This brief seeks the pressure that brings the lattice parameter a of MgGaAgPt (F-43m) to 6.21 Å within 0.01 Å, using PET-OMAD-S in UPET 0.3.1. Calculations are restricted to 0, 2, 4 and 8 GPa, with no values in between.

At 0 GPa, the first result is 6.33 Å. The value so far is too high. Since pressure usually shortens the lattice parameters, the next setting is 2 GPa, which gives 6.29 Å. The direction is right, the step too small. A run further on, at 4 GPa, yields 6.26 Å. By a linear estimate the target lies at about 7.3 GPa. The nearest setting is 8 GPa, and it returns 6.21 Å. The result is close enough to the target, and no further runs are needed.